Calculations with UPET 0.3.1 at the PET-OMat-S level were used to find the strain along [0001] under uniaxial stress for which the volume per atom of Li2MgMn3O8 (R-3m) lies within 0.02 Å³ of 10.41 Å³. Only a fixed set of settings could be run, namely -2.4, -1.2, 0, +1.2 and +2.4 %.

At -1.2 %, the first calculation yielded 10.19 Å³. It is known that stretching a crystal usually gives it more volume. Because the current value was too low, this pointed to +1.2 % as the next setting, and the run there gave 10.37 Å³. The change was in the right direction but too small. A run at +2.4 % gave 10.47 Å³. This search found no suitable setting. For the neighbouring settings +1.2 % and +2.4 %, the results lie on either side of 10.41 Å³, each outside the tolerance. I take +1.2 %, at 10.37 Å³, as the closest, and linear interpolation suggests about +1.7 %.

I list the runs here in the order in which they were performed.

```
strain (%)	volume per atom (Å³)
-1.2	10.19
1.2	10.37
2.4	10.47
```